Among films with (100) faces: a crystal with a specified ionisation energy

Among 9 films with (100) faces, the task is to find a crystal whose ionisation energy is 4.47 eV to within 0.05 eV. The ionisation energy is calculated with PW91, in SIESTA, candidate by candidate. Each structure had first been relaxed with PBEsol. Below is the band gap of each candidate, taken from earlier calculations.

| candidate | crystal structure | film | band gap (eV) |
|---|---|---|---|
| Al3Ga2Sb5(100) | C2 | 14.6 Å | 0.41 |
| MgZnO2(100) | Pmn2_1 | 9.8 Å | 2.27 |
| YAlO3(100) | Pnma | 8.0 Å | 3.56 |
| GaIn4Sb5(100) | Imm2 | 6.8 Å | 0.20 |
| AlIn2N3(100) | Cmc2_1 | 15.3 Å | 0.97 |
| Si3C(100) | Pmn2_1 | 6.7 Å | 0.17 |
| CsRbSe(100) | P4/nmm | 8.6 Å | 1.70 |
| SrZrO3(100) | Pnma | 5.8 Å | 3.66 |
| Sr2ZrHfO6(100) | I4/m | 8.6 Å | 3.84 |

Earlier results for films with (100) faces show that those with a larger band gap mostly have a higher ionisation energy, which guides the choice.

1. A first calculation, for Sr2ZrHfO6(100), gives 5.58 eV.
2. Above target. Next is MgZnO2(100), whose band gap is smaller, at 2.27 eV. It returns 5.70 eV.
3. Against the rule of thumb, MgZnO2(100) lands further from the target. The band gap alone does not decide the outcome, and the search goes on. As the value is above the target, Al3Ga2Sb5(100) is chosen next for its smaller band gap of 0.41 eV. It yields 4.43 eV.

The result is close enough to the target, and the search among crystals stops here.